# Selection of a crystal by density from crystals of space group Pm

The aim is to find, among 15 crystals of space group Pm, one with a density of 5.8 g/cm³, within 0.1 g/cm³. Candidates are calculated one after the other with Stillinger-Weber in LAMMPS.

Known beforehand for all candidates is the mean atomic mass, given here:

| candidate | mean atomic mass (u) |
|---|---|
| Zn2SeS | 60.45 |
| Zn3Cd3Te4SeS | 96.23 |
| Cd2Hg2Te3Se | 135.97 |
| Cd2Hg6Te6SeS | 144.06 |
| Zn4TeSeS2 | 66.53 |
| Zn5CdHg2S8 | 68.56 |
| ZnCd7Te4Se2S2 | 99.04 |
| Zn8SeS7 | 51.65 |
| Zn4Cd4TeSe3S4 | 75.24 |
| Cd4Se3S | 89.83 |
| Zn3HgS4 | 65.62 |
| Cd5Hg3Te8 | 136.54 |
| Zn2CdHgSe2S2 | 83.23 |
| Zn5Cd3S8 | 57.54 |
| ZnCd3Te4 | 114.13 |

Earlier results for crystals of space group Pm show that those with a higher mean atomic mass mostly have a higher density. This guides the choice of candidates. First, Cd2Hg6Te6SeS is calculated. Result: 7.5 g/cm³. The result exceeds the target. Next comes Cd4Se3S, whose mean atomic mass is lower at 89.83 u. Result: 5.5 g/cm³. A straight line through the last two results puts the target at a mean atomic mass of about 97.96 u. Of the remaining candidates, ZnCd7Te4Se2S2 comes nearest (99.04 u) and gives 5.6 g/cm³. Fitting a straight line to the last two points places the target near a mean atomic mass of 117.46 u. ZnCd3Te4, with 114.13 u, is nearest among those left and yields 5.8 g/cm³. This matches 5.8 g/cm³ within the tolerance. The search ends here.